# Screen of point defects in crystals that contain sulfur by maximum gap near the Fermi level

For 8 point defects in crystals that contain sulfur, the question is which one has a maximum gap near the Fermi level of 2.14 eV, give or take 0.08 eV. The maximum gap near the Fermi level of each candidate is calculated in turn with HSE06+D3 in VASP. Listed below is the distance to the site's neighbours of the candidates, as found in earlier calculations.

| candidate | crystal structure | defect | mean distance to neighbours (Å) |
|---|---|---|---|
| P2S7 | P-1 | Sb-doped, cell of 36 atoms | 2.489 |
| Sb2S3 | Pnma | As-doped, cell of 40 atoms | 2.668 |
| Bi2Te2S | R-3m | Si-doped, cell of 35 atoms | 2.966 |
| HgS | P3_221 | 16.7% Cd | 2.553 |
| SiS2 | CdI2 type | 3.12% Se | 2.409 |
| SnS2 | P6_3mc | 12.5% Se | 2.522 |
| GaS | R-3m | 12.5% Al | 2.339 |
| Sb2AsS2 | C2/m | Mn-doped, cell of 30 atoms | 2.547 |

Earlier results for point defects in crystals that contain sulfur show that those with a larger distance to the site's neighbours mostly have a smaller maximum gap near the Fermi level. This guides the choice of candidates.

A first calculation for Sb-doped P2S7 yields a maximum gap near the Fermi level of 1.70 eV.

The result falls short of the target. Moving to a smaller distance to the site's neighbours, the next candidate is SiS2 with 3.12% Se (2.409 Å), which gives 2.14 eV.

This crystal is the one that was looked for, found after two runs.